Among 8 crystals of space group Fmmm, we look for one whose formation energy is -0.565 eV/atom, allowing 0.030 eV/atom. Each candidate's formation energy is calculated in turn using HSE06 in the unnamed code.

From earlier calculations, the volume per atom of each candidate is already known, and the values are listed below.

\begin{tabular}{lr}
\hline
candidate & volume per atom (Å³) \\
\hline
NiCu3O4 & 10.554 \\
TiMoSi & 14.600 \\
Ni3CuO4 & 9.972 \\
In3Ru2Pb & 21.360 \\
HfMoSi & 16.050 \\
ZrMoSi & 16.148 \\
TaMoSi & 15.105 \\
InRu2Pb3 & 22.927 \\
\hline
\end{tabular}

To decide which candidate to try, we rely on earlier results for crystals of space group Fmmm, in which those with a larger volume per atom mostly also have a higher formation energy.

1. For the first candidate, Ni3CuO4, the calculation gives -1.004 eV/atom.
2. The result is too low, so we pick TiMoSi, which has a larger volume per atom of 14.600 Å³. Its calculation gives -0.577 eV/atom.

This is the crystal we were looking for, so the search ends here after two runs.